Goal for CdO (rock salt): find the biaxial strain in the (001) plane at which its in-plane stress reaches -3.4 GPa, within 0.3 GPa. We calculate this with LAK in VASP. The available settings are limited to -1.6, -0.8, +0.8 and +1.6 %, and the answer must be sought among these.

Run 1 at +1.6 % gives 2.7 GPa. With the value too high and knowing that more stretching needs more tensile stress, we step over to +0.8 %. That run gives 1.4 GPa.

Going by a linear estimate, about -2.15 %. The nearest setting is -1.6 %, giving -3.6 GPa. That is within the tolerance, so the search stops here after three runs.